Calculations with SevenNet-l3i5 (SevenNet 0.13.0) were run on one candidate after the other to find which of 14 crystals of two elements has a maximum zone-centre phonon frequency without LO shift of 581.25 cm⁻¹, with a tolerance of 20.00 cm⁻¹. The mean nearest-neighbour distance of each candidate, known from earlier calculations, is listed in the following table.

<table>
<tr><th>candidate</th><th>structure</th><th>mean nearest-neighbour distance (Å)</th></tr>
<tr><td>ZrN</td><td>rock salt</td><td>2.307</td></tr>
<tr><td>NiMo</td><td>P2/m</td><td>2.621</td></tr>
<tr><td>PtW</td><td>Pmma</td><td>2.754</td></tr>
<tr><td>Li2O3</td><td>C2/m</td><td>1.625</td></tr>
<tr><td>TaSi2</td><td>I4/mmm</td><td>2.669</td></tr>
<tr><td>SrLi</td><td>CsCl type</td><td>3.678</td></tr>
<tr><td>GdN</td><td>rock salt</td><td>2.494</td></tr>
<tr><td>FeRu</td><td>P4/mmm</td><td>2.563</td></tr>
<tr><td>ScB2</td><td>P6/mmm</td><td>2.054</td></tr>
<tr><td>MoN</td><td>zinc blende</td><td>2.024</td></tr>
<tr><td>AgSn3</td><td>Cmmm</td><td>3.192</td></tr>
<tr><td>FeNi2</td><td>I4/mmm</td><td>2.486</td></tr>
<tr><td>Ta3Nb</td><td>Cmmm</td><td>2.865</td></tr>
<tr><td>AlNi7</td><td>I4/mmm</td><td>2.475</td></tr>
</table>

Since, for crystals of two elements, a larger mean nearest-neighbour distance has mostly been found together with a lower maximum zone-centre phonon frequency without LO shift, this trend served as a guide for the choice. Calculation starts with GdN, which gives 203.23 cm⁻¹. Since the value is below the target, the next choice is Li2O3, whose mean nearest-neighbour distance is smaller at 1.625 Å. The result is 1161.99 cm⁻¹. Next, ScB2 is chosen, since its mean nearest-neighbour distance of 2.054 Å lies nearest to 2.151 Å, where a straight line through the last two results meets the target. It gives 569.48 cm⁻¹. The search thus ends with this crystal, which meets the target within the tolerance.